**Tuning the minimum direct gap of GaInO3 (Cm) by strain along [001] under uniaxial stress**

Calculations with r2SCAN in the unnamed code serve to establish the strain along [001] under uniaxial stress at which GaInO3 (Cm) attains a minimum direct gap of 2.04 eV, within 0.01 eV. The available runs are restricted to the settings -1.6, -0.8, 0, +0.8 and +1.6 %.

The search starts at 0 %, where the result is 1.95 eV.

As the value is too low and its dependence on the setting is not yet known, the next run is placed at +1.6 %. It gives 1.86 eV.

A straight line through the last two runs reaches the target at about -1.60 %. The nearest available setting is -1.6 %, which gives 2.04 eV.

The result agrees with the target of 2.04 eV within the tolerance, so no further run is needed.